Calculations with PET-MAD-S 1.6 in UPET 0.3.1 tell us at which pressure the c-axis lattice thermal conductivity at 300 K of ScBO3 (R-3c) equals 17.7 W/(m K) within 0.1 W/(m K). Only the settings 0, 1.5, 3 and 4.5 GPa are available for a run, and the search stays within them.

The search begins at 0 GPa, which gives 16.5 W/(m K). The search starts at the end of the available range, but the value there is too low. As a result, every remaining candidate lies on one side, and 1.5 GPa comes next. It yields 17.2 W/(m K). A straight line through the last two runs reaches the target at about 2.6 GPa. The nearest available setting is 3 GPa, and it gives 17.7 W/(m K). The search ends here, since the result matches 17.7 W/(m K) within the tolerance.